We searched for the biaxial strain in the (001) plane at which La4ZnHgSe8 (I-4) had a volume per atom of 32.08 Å³, allowing a deviation of 0.06 Å³. All runs used PET-OMat-S in UPET 0.3.1. We could only run calculations at -2, -1, 0, +1 and +2 %, so we limited the search to these settings.

We began with a run at 0 %, which gave 32.42 Å³.

We were too high at this stage. Since stretching a crystal usually gives it more volume, we moved to -2 %, on the side that should correct this. That run gave 31.77 Å³.

The last two runs defined a straight line, which met the target at about -1.0 %. We chose -1 % as the nearest setting, and it gave 32.10 Å³.

This met the target of 32.08 Å³ within the tolerance, so we stopped.